Which biaxial strain in the (100) plane gives TaNbCN (P4/mmm) the wanted density

Here is how I found the biaxial strain in the (100) plane at which TaNbCN (P4/mmm) has a density of 11.56 g/cm³, to within 0.03 g/cm³. All runs were done with r2SCAN in VASP 6.6.1. I should add that I can only run the calculations at -2.4, -1.2, 0, +1.2 and +2.4 % and at nothing in between.

At +2.4 %, the first calculation came out at 11.03 g/cm³. The value so far was too low, and since stretching a crystal usually lowers its density, the next setting had to lie on the side that corrects this. I chose 0 %, which gave 11.38 g/cm³. The last two runs, joined by a straight line, point to about -1.2 %. I ran the nearest setting available, -1.2 %, which came out at 11.55 g/cm³. Since this lies within the tolerance, the search was complete after three runs.